## Selecting from crystals that contain lanthanum a crystal of given volume per atom

Which of 10 crystals that contain lanthanum attains a volume per atom of 25.64 Å³, within a tolerance of 0.20 Å³? Candidates are calculated in turn, at the LDA level in VASP. The candidates, together with their mean atomic mass, already known, are set out below.

| candidate | mean atomic mass (u) |
|---|---|
| LaCuSb2 (P4/nmm) | 111.5 |
| LaP (CsCl type) | 84.9 |
| LaAg (CsCl type) | 123.4 |
| LaAgS2 (P4/mmm) | 77.7 |
| La2O3 (P6/mmm) | 65.2 |
| La3PbC (Pm-3m) | 127.2 |
| La2InNi2 (P4/mbm) | 102.0 |
| LaS (CsCl type) | 85.5 |
| LaS (rock salt) | 85.5 |
| La2Bi2S4OF (P-4m2) | 85.9 |

In earlier results for crystals that contain lanthanum, the mean atomic masses and volumes per atom have mostly risen together, a higher mean atomic mass usually meaning a larger volume per atom. The selection follows this pattern.

We begin with La2InNi2, which gives 20.83 Å³.

The value lies below the target, and La3PbC, whose mean atomic mass of 127.2 u is higher, is tried next. The result is 26.85 Å³.

A straight line through the last two results puts the target at a mean atomic mass of about 122.1 u. Of the remaining candidates, LaAg comes nearest (123.4 u), and it gives 25.65 Å³.

This crystal therefore meets the requirement, and the search is complete.